### Target electron affinity in films that contain aluminium

The task is to find, among 11 films that contain aluminium, one with an electron affinity of 3.462 eV, within 0.030 eV. Candidates are calculated one by one with HSE06@PBE in GPAW. Structure relaxation was done separately, with PBEsol. The band gap of every candidate has been calculated before. These values appear in the table.

```
candidate          crystal structure                    film  band gap (eV)
AlGa2N3(11-20)                  P3m1                   4.7 Å          2.573
AlGaPN(010)                       Cm                   8.7 Å          1.656
AlAgO2(11-20)               P6_3/mmc                   5.8 Å          2.869
AlGa3In2N6(10-10)               P31m                   9.9 Å          2.366
AlIn2N3(010)                    Imm2                  15.2 Å          1.580
Al2InAsP2(010)                  Imm2                  12.0 Å          1.419
InAlN2(11-20)                   P3m1                   6.6 Å          2.175
Al2Ga2P3Cl3(100)                   –  10 Å, P at the surface          2.067
Al2CS(11-20)                    P3m1                   8.6 Å          2.204
Al2GaP3(11-20)                  P3m1                   9.7 Å          1.668
AlGa4InAs6(010)                   Cm                  18.2 Å          1.397
```

Among films that contain aluminium, those with a larger band gap mostly have a smaller electron affinity. We use this trend to choose the next candidate.

1. We start with AlGaPN(010), which gives 3.603 eV.
2. This is too high. The next candidate should have a larger band gap. Al2GaP3(11-20), at 1.668 eV, gives 4.403 eV.
3. Al2GaP3(11-20) does not follow the rule of thumb. Its result lies further from the target. The band gap is clearly not the only factor, and the search goes on. Since the result is too high, the next choice is AlAgO2(11-20), with a larger band gap of 2.869 eV. The calculation gives 3.458 eV.

Its result meets the target of 3.462 eV. This crystal is the answer.